# Finding the strain along [001] under uniaxial stress that sets the median optical transition energy of WO3 (P4/ncc)

We wish to know the strain along [001] under uniaxial stress at which the median optical transition energy of WO3 (P4/ncc) comes to 5.23 eV, give or take 0.01 eV. Calculations with r2SCAN, carried out in VASP, will settle the question. Runs are available at -0.75, 0, +0.75 and +1.5 % only, so the answer must be sought among these settings.

The first run, at 0 %, gives 5.15 eV. The result falls short of the target, and one run gives no sense of direction, so the next trial is at +0.75 %. It returns 5.19 eV. A linear estimate from the last two runs puts the target at roughly +1.50 %. The nearest setting we can use is +1.5 %, and there the result is 5.23 eV. The value is now close enough to 5.23 eV, and no further runs are needed.